The question considered here is which of 9 crystals of space group I4/mmm has an effective hole mass of 0.54 mₑ, within 0.05 mₑ. The effective hole mass is calculated for one candidate at a time with r2SCAN in VASP.

Previous calculations have established the minimum direct gap of all candidates. The values are collected in the table that follows.

```json
[
  {"candidate": "Ca4Bi2O", "minimum direct gap (eV)": 1.490},
  {"candidate": "Ca2PbO4", "minimum direct gap (eV)": 2.321},
  {"candidate": "In2Sn3O6", "minimum direct gap (eV)": 0.401},
  {"candidate": "Cs2BaSnBr2Cl4", "minimum direct gap (eV)": 3.611},
  {"candidate": "Sr3Ga2O6", "minimum direct gap (eV)": 2.481},
  {"candidate": "Ca2ZnCl2O2", "minimum direct gap (eV)": 3.655},
  {"candidate": "Ca4Sb2O", "minimum direct gap (eV)": 1.540},
  {"candidate": "MgSn2SeS2", "minimum direct gap (eV)": 0.961},
  {"candidate": "Sr2ZrO4", "minimum direct gap (eV)": 3.888}
]
```

The choice follows a trend seen in earlier results for crystals of space group I4/mmm, in which a larger minimum direct gap mostly goes with a larger effective hole mass.

Starting with MgSn2SeS2, one obtains an effective hole mass of 0.20 mₑ. As the result falls short of the target, the next candidate should have a larger minimum direct gap. Ca4Bi2O, with 1.490 eV, gives 0.23 mₑ. The value lies below the target. The search therefore turns to Ca2PbO4, whose minimum direct gap of 2.321 eV is larger, and obtains 1.38 mₑ. A straight line through the preceding two results points to a minimum direct gap of about 1.714 eV. The candidate nearest this value is Ca4Sb2O (1.540 eV), for which 0.30 mₑ is obtained. The search is concluded with a negative result. According to the results so far and the rule applied, the minimum direct gap of the sought crystal ought to lie in the interval from 1.540 eV to 2.321 eV. Every untried candidate lies outside it. The closest value recorded is 0.30 mₑ, for Ca4Sb2O.